**Matching a wanted mean nearest-neighbour distance among crystals that contain antimony**

Our goal is a crystal with a mean nearest-neighbour distance of 3.0006 Å, within 0.0400 Å, among 13 crystals that contain antimony. With SevenNet-0 in SevenNet 0.13.0, we calculate one candidate at a time until we find one. For each candidate we already know the mean atomic mass, as listed below.

| candidate | mean atomic mass (u) |
|---|---|
| Na2TaSbO6 (P2_1/c) | 44.47 |
| LiLaSb2 (P4/nmm) | 97.34 |
| Sr4Sb2O (I4/mmm) | 87.14 |
| InGeSbTe4 (I-4m2) | 117.09 |
| Ge3Sb2Te3Se3 (C2/m) | 98.28 |
| TaSn2SbO6 (I4/m) | 63.61 |
| MnCo2Sb (Heusler) | 73.64 |
| ScPb2SbO6 (Fm-3m) | 67.71 |
| Al2SbAs (Ima2) | 62.66 |
| NaLiSb2F12 (R-3m) | 31.34 |
| GaInSbAs (R3m) | 95.31 |
| Al3In3SbAs4P (Cm) | 73.15 |
| Sr2TaSbO6 (I4/m) | 57.39 |

Earlier results for crystals that contain antimony show that those with a higher mean atomic mass mostly have a larger mean nearest-neighbour distance, and we use this to guide the choice of candidates. We begin the search with Sr4Sb2O, obtaining a mean nearest-neighbour distance of 2.8643 Å. That falls short of the target, so we move to GaInSbAs, which has a higher mean atomic mass of 95.31 u. The calculation gives 2.5865 Å. The result for GaInSbAs moved away from the target, against the rule of thumb, so the mean atomic mass is not all that counts. We continue the search. Since we are below the target, the next candidate should have a higher mean atomic mass. We choose InGeSbTe4, whose mean atomic mass is 117.09 u, and get 3.0094 Å. This matches the target of 3.0006 Å, so the search stops after three runs.